### Selection by minimum direct gap from crystals of three elements

Among 9 crystals of three elements, which one has a minimum direct gap of 1.35 eV to within 0.06 eV? I find out by calculating candidates one by one with AM05, in Elk 10.4.9. The structures used here had been relaxed beforehand with PBEsol, not with the method of the calculations themselves.

Known beforehand is the mean atomic mass of each candidate. It is listed here.

```
candidate             mean atomic mass (u)
Cd2TeSe (R3m)                          108
ZnPbS2 (Pmmn)                           84
MgZnTe2 (R3m)                           86
Sr3SeO2 (P-3m1)                         62
LiZnP (half-Heusler)                    34
AgHF2 (R-3m)                            37
In4SbP3 (I-42m)                         84
Sc5InN6 (C2/m)                          35
MgPbN2 (R-3m)                           65
```

For crystals of three elements, earlier results show that a smaller minimum direct gap mostly comes with a higher mean atomic mass. This guides my choice among the candidates.

I start with Sr3SeO2 and obtain 1.96 eV.

Since the result lies above the target, I choose a candidate with a higher mean atomic mass. It is MgZnTe2 (86 u), and the result is 1.38 eV.

So this is the crystal the search was meant to find.